Biaxial strain in the (0001) plane needed for a given Debye temperature in AlBN2 (R3m)

This entry records a search for the biaxial strain in the (0001) plane at which AlBN2 (R3m) attains a Debye temperature of 955 K to within 8 K, using PBEsol in Quantum ESPRESSO. Calculations for this entry are available only at -1.5, 0, +1.5 and +3 %.

At +1.5 %, the starting point, the calculation yields 1034 K. Since the result is too high and one run cannot indicate the direction, 0 % is tried next, with the result 1079 K. A straight line through the last two runs reaches the target at about +4.1 %. The nearest available setting is +3 %, which gives 954 K. The value is close enough to the target of 955 K, which ends the search after three runs.

All runs from the steps above are collected in the table below, kept in the order in which they were done.

```
strain (%),elastic Debye temperature (K)
1.5,1034
0,1079
3,954
```